Calculations in SevenNet 0.13.0 with SevenNet-l3i5 are used here. They should find the pressure at which SiCO4 (C222_1) reaches a lattice parameter c of 5.9812 Å, within 0.0200 Å. For this search, the available settings are 0, 5, 10 and 15 GPa. Values in between cannot be calculated.

First try: 0 GPa. This gives 6.3670 Å. Here the result is too high. It is known that pressure usually shortens the lattice parameters. Following this, we try 10 GPa. It yields 5.9890 Å. Target reached: 10 GPa gives 5.9890 Å. The search needed two runs.